Worked example: searching films that contain titanium for a given density of states near the Fermi level

Problem: which of 15 films that contain titanium has a density of states near the Fermi level of 0.87 states/eV per atom, within 0.02 states/eV per atom? The density of states near the Fermi level is calculated for one candidate at a time with PBE in VASP 6.6.1.

From earlier calculations we already have the mean nearest-neighbour distance for every candidate:

| candidate | crystal structure | film | mean nearest-neighbour distance (Å) |
|---|---|---|---|
| TiGe2(100) | Fddd | 5.1 Å | 2.447 |
| TiTaNb2Tc4(110) | – | 9 Å, Ti at the surface | 2.652 |
| ZrTi5N6(100) | C2/m | 19.5 Å | 2.104 |
| HfTiSi2(010) | – | 8 Å, Hf at the surface | 2.640 |
| Hf2TiN3(010) | Immm | 4.5 Å | 2.177 |
| Ti2Si3Ge(100) | C2 | 6.4 Å | 2.556 |
| Ti2N(001) | I4_1/amd | 8.9 Å | 2.063 |
| TiNiSi(010) | Pnma | 7.3 Å | 2.366 |
| TiN(001) | rock salt | 6.4 Å | 2.061 |
| TiTaSi2(100) | – | 7 Å, Ti at the surface | 2.587 |
| TiSiSn(001) | – | 7 Å, Sn at the surface | 2.593 |
| Ti4NbN5(100) | I4/m | 13.5 Å | 2.054 |
| TiPtSi2(100) | Pmn2_1 | 8.1 Å | 2.515 |
| TiNiSi2(100) | – | 8 Å, Ti at the surface | 2.403 |
| TiNbSi4(010) | Amm2 | 5.3 Å | 2.495 |

Since earlier results for films that contain titanium show that a larger mean nearest-neighbour distance mostly comes with a higher density of states near the Fermi level, the mean nearest-neighbour distance serves as a guide.

We begin with Ti2N(001) and obtain 0.59 states/eV per atom. Too low, then. Next is TiGe2(100), whose mean nearest-neighbour distance of 2.447 Å is larger, and it yields 0.50 states/eV per atom. Against the rule of thumb, the result for TiGe2(100) moved away from the target, so mean nearest-neighbour distance is not all that counts. The search continues. As the value falls short of the target, the next candidate should have a larger mean nearest-neighbour distance. This is TiTaNb2Tc4(110), at 2.652 Å, which gives 0.86 states/eV per atom. That result matches the target of 0.87 states/eV per atom, and the search stops after three runs.